Calculations with LDA in VASP were used to find the biaxial strain in the (001) plane at which the mean nearest-neighbour distance of Ba2HfTiO6 (Pmm2) is 2.137 Å, within 0.002 Å. There are no runs outside -1.2, 0, +1.2 and +2.4 %, so intermediate settings cannot be checked.

At -1.2 % the result is 2.106 Å. The last value is too low, and stretching a crystal usually moves its atoms apart. The next setting is therefore +1.2 %, with a result of 2.128 Å. The last two runs, joined by a straight line, reach the target at roughly +2.2 %. At +2.4 %, the nearest possible setting, the result is 2.137 Å. That is within the tolerance of the target, so the search stops here after three runs.